## Finding the biaxial strain in the (100) plane that gives ZrO2 (P4_2/mnm) the minimum direct gap we want

We run Quantum ESPRESSO with AM05 on ZrO2 (P4_2/mnm) and change the biaxial strain in the (100) plane until the minimum direct gap lands on 3.44 eV, within 0.01 eV. Before these calculations, we relax the crystal structures with a different method, PBE. The runs are limited to -2.4, -1.2, 0, +1.2 and +2.4 %, and nothing in between.

The first run, at 0 %, gives 3.53 eV.
We need a lower value but can't tell the direction from one run, so we check -2.4 %. It gives 3.62 eV.
A straight line through the last two runs hits the target at about +2.4 %. The nearest setting we can use is +2.4 %, and it gives 3.44 eV.
That is within the tolerance, so we stop here after three runs.